## Tuning the volume per atom of Al5Co2 (P6_3/mmc) by biaxial strain in the (11-20) plane

This search looks for the biaxial strain in the (11-20) plane at which the volume per atom of Al5Co2 (P6_3/mmc) hits 13.768 Å³ to within 0.020 Å³, using PBEsol as implemented in VASP. The setup allows runs at -0.8, 0, +0.8 and +1.6 % and at nothing in between.

At 0 % the result is 13.471 Å³. The value so far is too low. Since stretching a crystal usually gives it more volume, the next setting to try is +0.8 %, which gives 13.616 Å³. From the last two runs, a straight line predicts the target at roughly +1.64 %. The nearest setting on offer is +1.6 %. It yields 13.759 Å³. This is within the tolerance, and the search is complete after three runs.